The aim is to identify, among 10 crystals that contain sulfur, one with a band gap of 1.13 eV within 0.10 eV, and to this end the candidates are calculated one at a time with HSE06 in VASP 6.6.1. Before these calculations were carried out, the crystal structures had been relaxed with a different method, PBEsol.

For all candidates the mean atomic mass is known in advance, as the following table shows.

```
candidate  structure  mean atomic mass (u)
Hg4Te2SeS      P-42m                 146.1
K6SeS2        I4/mmm                  42.0
LiGaSeS         P2/m                  46.9
GdS        rock salt                  94.7
Hf2SN2          Immm                  83.4
ScCdSbS          R3m                  77.8
InSbS2         P-6m2                  75.2
Pb4TeSe2S       P4mm                 143.3
ZnCdSeS         P3m1                  72.2
Mg5SeS4        I-4m2                  32.9
```

For crystals that contain sulfur, earlier results indicate that a higher mean atomic mass mostly comes with a smaller band gap. This relation is used to direct the search.

For the first candidate, Mg5SeS4, the result is 4.03 eV.

The result lies above the target, so the next candidate should have a higher mean atomic mass. This is GdS, whose mean atomic mass is 94.7 u, and it yields 0.00 eV.

A linear estimate from the two latest results gives a mean atomic mass of about 77.4 u for the target, and ScCdSbS, which at 77.8 u comes nearest among the remaining crystals, gives 1.08 eV.

This is accordingly the crystal that the search set out to find.